# Finding the biaxial strain in the (001) plane at which CrCl2 (Pnn2) reached the band gap we wanted

What we set out to find was the biaxial strain in the (001) plane that brought the band gap of CrCl2 (Pnn2) to 0.620 eV within 0.010 eV, using PBEsol calculations in Quantum ESPRESSO. Only the settings -2.4, -1.6, -0.8 and 0 % are admissible for the calculations.

We opened with a run at 0 %. It returned 0.754 eV.
That first run, at the outermost setting, gave a value that was too high. Nothing lay past it, so we went the other way to -0.8 %, and the result was 0.690 eV.
The linear estimate from the last two runs put the target at about -1.67 %, so we went to -1.6 %, the nearest available setting. That gave 0.617 eV.
So we had hit the target within the tolerance and stopped.